How the biaxial strain in the (110) plane is chosen to give SrTi2PbO6 (I-42m) a wanted band gap

For SrTi2PbO6 (I-42m), a band gap of 1.87 eV is wanted, with a tolerance of 0.01 eV. The biaxial strain in the (110) plane is changed from run to run, and the band gap is calculated each time with PBE in GPAW 26.7.0. It should be kept in mind that runs are possible at 0, +0.75, +1.5 and +2.25 % and at no other settings.

First, the calculation is run at 0 %, giving 1.95 eV.
The first run was made at an end of the range, and the value obtained was too high. Only the settings on one side therefore remain, so +1.5 % is tried next. It gives 1.87 eV.
This is within the tolerance, so the search is complete.